## Which of the crystals that contain oxygen has the wanted effective electron mass

An effective electron mass of 0.99 mₑ, to within 0.04 mₑ, is wanted from among 8 crystals that contain oxygen. The effective electron mass is worked out in GPAW with LDA, one crystal at a time. Earlier calculations give the band gap of each candidate, as listed below.

| candidate | structure | band gap (eV) |
|---|---|---|
| LuNbO4 | I4_1/amd | 4.056 |
| TiGe2O6 | C222 | 4.141 |
| TaAlGe2O6 | Fm-3m | 2.006 |
| ZrHfO4 | Pc | 3.735 |
| Mg2TiSn3O10 | Cm | 2.753 |
| Ba4ZrHfSi4O16 | P4 | 4.319 |
| PbSb2O6 | P-31m | 2.009 |
| CaTiO3 | cubic perovskite | 1.883 |

For crystals that contain oxygen, earlier results link a larger band gap with a larger effective electron mass in most cases. That trend steers the choice of candidate.

First candidate: Mg2TiSn3O10. It gives 0.46 mₑ. The result falls short. Choosing a larger band gap leads to LuNbO4 (4.056 eV), which gives 0.93 mₑ. A straight line through the last two results puts the target at a band gap of about 4.222 eV. Of those left, TiGe2O6 comes nearest (4.141 eV) and gives 1.43 mₑ. The search ended without a match. The results so far and the rule guiding the search put the band gap of the wanted crystal between 4.056 eV and 4.141 eV. No untried candidate falls in that range. The closest result was that of LuNbO4, at 0.93 mₑ.